For BP (zinc blende), the share of B replaced by Al is varied until the calculated volume per atom equals 16.0 Å³ within 0.4 Å³. All runs use AM05 in SIESTA 5.4.2. Calculations are available only at the settings 0, 25, 50, 75 and 100 %.

Starting at 100 %, the calculation produces 20.7 Å³. First run: extreme setting, value too high. Only the settings on one side remain, so 50 % comes next. Result: 15.9 Å³. This is close enough to the target of 16.0 Å³, and the search stops. Interpolation between the runs suggests that 16.0 Å³ is reached precisely at about 51.0 %.